For AlAs (zinc blende), we look for the biaxial strain in the (111) plane that brings the volume per atom to 22.61 Å³, allowing a tolerance of 0.07 Å³. Each run is an MS2 calculation in GPAW 26.7.0. Keep in mind that runs are possible at -2, -1, 0, +1 and +2 % and at no other settings.

At 0 %, the first calculation yields 22.97 Å³.

The result is too high. Physics helps with the next choice here: stretching a crystal usually gives it more volume. Following this, we move to -1 %, which gives 22.63 Å³. With this, the target of 22.61 Å³ is met within the tolerance, and we stop.